**Setting the biaxial strain in the (010) plane to get the target band gap for Si3Ge3N8 (C2)**

I wanted to find the biaxial strain in the (010) plane at which Si3Ge3N8 (C2) has a band gap of 3.005 eV (tolerance 0.020 eV), so I ran VASP with PBEsol at several settings. The settings available to me are -2, -1, 0, +1 and +2 %, and nothing in between.

My first run, at 0 %, gave 2.922 eV.

Since the value was too low and one run says nothing about the direction, I checked −1 % too and found 2.994 eV. That falls within the tolerance, so I did not need further runs. It took two runs in all.